To find the share of Si replaced by As at which Ta3NiSi4 (Pm) had a distance to the site's neighbours of 2.5468 Å, within 0.0040 Å, a series of PBEsol calculations was run in the unnamed code. Runs could be performed only at 0, 6.25, 12.5 and 25 %.

The first run, at 12.5 %, gave 2.5896 Å.

The value was too high. Since one run alone did not show which way to go, a second run followed at 0 %, giving 2.5458 Å.

Since this fell within the tolerance, the search stopped after two runs.